For ScInCu2O4 (C2/m), the biaxial strain in the (001) plane is varied until the density is within 0.006 g/cm³ of 5.620 g/cm³. The runs use PBEsol in the unnamed plane-wave code. The available settings are limited to -2.25, -1.5, -0.75 and 0 %.

At 0 %, the first calculation gives 5.547 g/cm³. The next run uses -0.75 % and gives 5.584 g/cm³. It was chosen because the value so far is too low and stretching a crystal usually lowers its density. A straight line through the last two runs reaches the target at about -1.48 %. The nearest available setting is -1.5 %, which gives 5.623 g/cm³. This is within the tolerance, and the search ends here.